Density of Cu2AgAu (P3m1) as a function of biaxial strain in the (10-10) plane

Question: at which biaxial strain in the (10-10) plane does the density of Cu2AgAu (P3m1) reach 12.13 g/cm³, within 0.03 g/cm³? Answered by calculations with PET-MAD-S 1.6 in UPET. The admissible settings are -2.4, -1.2, 0, +1.2 and +2.4 %, and no others.

At -2.4 %, the first run gives 12.36 g/cm³.

Result so far: too high. Known relation: stretching a crystal usually lowers its density. Next setting accordingly: -1.2 %. Value: 12.25 g/cm³.

A straight line through the last two runs reaches the target at about +0.1 %. The nearest available setting is 0 %, which gives 12.12 g/cm³.

The result lies within the tolerance around the target 12.13 g/cm³. The search stops after three runs.